# Which of the crystals that contain selenium has the wanted effective hole mass

We search 8 crystals that contain selenium for one with an effective hole mass of 0.54 mₑ, within 0.01 mₑ. Each candidate is calculated separately with r2SCAN in VASP 6.6.1. The table lists the band gap of each candidate from earlier calculations.

```
candidate,structure,band gap (eV)
Mg3CdSeS3,Amm2,2.54
Cd5Te3Se2,Cm,0.96
In2CdSeS3,P1,1.81
MgZn2Te2Se,Cm,1.47
BeCd2SeS2,Imm2,2.06
NbAg3Te3Se,Ima2,1.23
GaInSeS,Pmn2_1,1.84
Mg2AlCuSe4,I-42m,1.96
```

Earlier results for crystals that contain selenium show that a larger band gap mostly goes with a larger effective hole mass. This guides the choice. We start with BeCd2SeS2, which gives 0.38 mₑ. This is too low, so we pick a crystal with a larger band gap: Mg3CdSeS3, at 2.54 eV. It gives 0.54 mₑ. This is the crystal we wanted. We stop here.